Goal: the pressure that brings the mean nearest-neighbour distance of SiGe (P3m1) to 2.36 Å, within 0.01 Å. Each run is a calculation with MACE-MPA-0 in MACE. The setup allows runs at 0, 1, 2 and 4 GPa, with no settings in between or beyond these.

At 0 GPa the result is 2.40 Å. So far the result is too high. It is known that pressure usually brings the atoms closer together. That points to 2 GPa as the next setting, and it gives 2.38 Å.

From the last two runs, a linear estimate gives 4.0 GPa. The closest setting available is 4 GPa, and it gives 2.36 Å. The result is within the tolerance, so no further runs are needed. The search took three runs in total.